To find the thickness of a film with (11-20) faces that brings the mean nearest-neighbour distance of TaN (WC type) to 2.081 Å, within a tolerance of 0.003 Å, a sequence of PET-OMAD-S calculations was run with UPET. Calculations are available only at 4.4, 5.8, 7.3 and 8.7 Å, so the answer has to be drawn from these settings.

A calculation at 5.8 Å provides the starting value of 2.093 Å. The result exceeds the target, but one run alone does not reveal which way to move, so a further calculation at 7.3 Å follows and gives 2.124 Å. The last step went the wrong way, so the next run is made on the other side, at 4.4 Å, giving 2.082 Å. The search is complete after three runs: 4.4 Å gives 2.082 Å, which meets the target.